## NiRu2 (P4/nmm): matching a target strain normal to the plane by adjusting the biaxial strain in the (100) plane

We want to find the biaxial strain in the (100) plane that brings the strain normal to the plane of NiRu2 (P4/nmm) to -0.725 %, give or take 0.100 %, using PET-MAD-S 1.6 in UPET. Runs can be done at -2, -1, +1 and +2 %, but not at any setting in between or beyond.

The first run, at -1 %, gives 0.756 %. Physics helps here: a crystal that is stretched in a plane usually gets thinner across it. As the current value is too high, we move to +2 %. The result is -1.260 %.

Drawing a straight line through the last two points puts the target near +1.2 %, so we run at +1 %, the closest setting available, and get -0.670 %. This lies within the tolerance, and we stop here after three runs.